The question here is which of 12 crystals of three elements has a minimum direct gap of 1.99 eV, within 0.10 eV. The minimum direct gap is calculated with LDA in SIESTA, for one candidate at a time.

For each of the candidates, the volume per atom has been determined in previous calculations. The values are as follows.

```
candidate  structure  volume per atom (Å³)
Ga2SbP         P-4m2                 23.84
GaAlP2           R3m                 20.11
Zn5Te4Se        Imm2                 26.53
RbYS2           R-3m                 25.59
YScO3           R-3c                 11.92
Ga5InN6           Cm                 11.80
AlGa2N3         P3m1                 10.84
Li2PdH4       I4/mmm                  8.69
Al2GaN3         Immm                  8.54
Cd4SeS3           Pm                 24.44
Cd3Te2Se      P6_3mc                 30.63
SiGe3O8         Immm                  8.94
```

Earlier results for crystals of three elements show that those with a larger volume per atom mostly have a smaller minimum direct gap. This guides the choice among the candidates.

1. Taking Ga2SbP as the first candidate, we obtain a minimum direct gap of 0.17 eV.
2. This is too low, so a crystal with a smaller volume per atom comes next: SiGe3O8, whose volume per atom is 8.94 Å³. It gives 2.08 eV.

That agrees with 1.99 eV within the tolerance, so this crystal is the one we were looking for.